I ask which of 14 films with (11-20) faces has a surface energy of 1.1 J/m², within 0.1 J/m², and calculate the surface energy for one candidate at a time with PET-OMat-S in UPET.

I list the mean nearest-neighbour distance of each candidate as found in earlier calculations.

```
candidate         crystal structure    film  mean nearest-neighbour distance (Å)
Al7Ni(11-20)                  P-6m2   4.2 Å                               2.6061
Ni4PdPt2(11-20)                 R3m   5.3 Å                               2.4700
Al4SbAsP2(11-20)                R3m  10.1 Å                               2.4134
TaSi3C4(11-20)                 P3m1   4.7 Å                               1.8514
VGaC2(11-20)                    R3m   4.9 Å                               1.8709
CdTe(11-20)                wurtzite  14.0 Å                               2.8261
AlAs(11-20)               NiAs type   5.6 Å                               2.5156
MnZnTe2(11-20)                  R3m   8.7 Å                               2.6548
Ga2AuBi3(11-20)              P6/mmm   5.4 Å                               2.8827
VSiC2(11-20)                    R3m   4.6 Å                               1.8409
AlB2P3(11-20)                  P3m1   5.1 Å                               2.0052
Al3AsPN(11-20)                 P3m1   3.7 Å                               2.1041
SrAl2Si2(11-20)               P-3m1   8.4 Å                               2.6111
SrBi2O6(11-20)                P-31m  11.1 Å                               2.1545
```

Among films with (11-20) faces, a larger mean nearest-neighbour distance has mostly gone with a lower surface energy in earlier results. I let this guide which candidate to try.

The first candidate is VGaC2(11-20), and its surface energy comes out as 1.7 J/m².

To bring the value down I take SrBi2O6(11-20), whose mean nearest-neighbour distance of 2.1545 Å is larger. It yields 0.9 J/m².

On a straight line through the last two results the target lies at a mean nearest-neighbour distance of about 2.0836 Å, so I go to Al3AsPN(11-20), which comes nearest among the rest at 2.1041 Å. It yields 0.2 J/m².

With Al3AsPN(11-20) the value moved the wrong way, which shows that mean nearest-neighbour distance is not the only factor. I carry on. To bring the value up I take AlB2P3(11-20), whose mean nearest-neighbour distance of 2.0052 Å is smaller. It yields 1.0 J/m².

The search is complete after four runs, since this is the crystal sought.